**Finding the pressure that gives HgF2 (fluorite) a target mean nearest-neighbour distance**

The target is a mean nearest-neighbour distance of 2.390 Å for HgF2 (fluorite), with a tolerance of 0.004 Å. We vary the pressure and compute each setting with SevenNet-l3i5+D3(BJ) in SevenNet 0.13.0. We restrict the calculations to the settings 0, 2.5, 5 and 10 GPa, since the setup admits no others.

The first run, at 2.5 GPa, gives 2.409 Å.

So far the value is too high. We know that pressure usually brings the atoms closer together. The next run therefore uses 5 GPa and returns 2.390 Å.

With this result inside the tolerance around the target of 2.390 Å, the search concludes after two runs.